# Finding a target ionisation energy among films that contain gallium

Out of 12 films that contain gallium, we look for a crystal whose ionisation energy comes to 7.049 eV, allowing 0.090 eV. Its ionisation energy is computed candidate by candidate with LDA in CP2K. The structures used here were not relaxed with the same method but had been relaxed beforehand with PBEsol. Earlier calculations give the band gap of each candidate, and these values are listed in the table below.

\begin{tabular}{lrrr}
\hline
candidate & crystal structure & film & band gap (eV) \\
\hline
AlGa2As2P(11-20) & P3m1 & 7.9 Å & 1.04 \\
GaN(110) & zinc blende & 9.5 Å & 1.55 \\
GaAlSb2(11-20) & R3m & 8.7 Å & 0.63 \\
GaHO2(010) & Pnma & 7.4 Å & 2.49 \\
GaInSbAs(11-20) & P3m1 & 8.6 Å & 0.96 \\
Sc2GaN3(001) & I4/mmm & 6.6 Å & 0.85 \\
GaInO3(0001) & R-3 & 9.4 Å & 1.80 \\
Al2Ga2SiO8(001) & C2/m & 22.3 Å & 1.73 \\
Ga2S3(010) & Cc & 12.8 Å & 1.47 \\
Al2Ga2P3Cl3(100) & – & 10 Å, P at the surface & 1.20 \\
Ga2InSbAs2(11-20) & P3m1 & 8.4 Å & 0.80 \\
Ga3AlAs4(11-20) & R3m & 10.0 Å & 0.70 \\
\hline
\end{tabular}

The choice of candidates is guided by what earlier results show for films that contain gallium, namely that those with a larger band gap mostly have a higher ionisation energy.

Our first calculation is for Ga2InSbAs2(11-20), and it returns an ionisation energy of 4.856 eV.

The result falls short of the target. We therefore choose GaInO3(0001), with its larger band gap of 1.80 eV, and the calculation gives 6.865 eV.

That result is too low, so a crystal with a larger band gap comes next: GaHO2(010), whose band gap is 2.49 eV. It gives 7.014 eV.

With that, the search is over, since this crystal matches the target within the tolerance after three runs.